I want to find the pressure at which Al2Ru (I4/mmm) has a minimum optical phonon frequency of 254.61 cm⁻¹, to within 3.00 cm⁻¹. The runs use PET-OMat-S in UPET. The calculations can be set up at 0, 5, 10, 15 and 20 GPa, and at no other settings.

At 0 GPa the result is 238.10 cm⁻¹.

Only one direction is open now. The first run used the setting at the edge of the range and fell short, so the next run uses 5 GPa. Its result is 254.27 cm⁻¹.

The target of 254.61 cm⁻¹ is now met within the tolerance, so the search ends after two runs.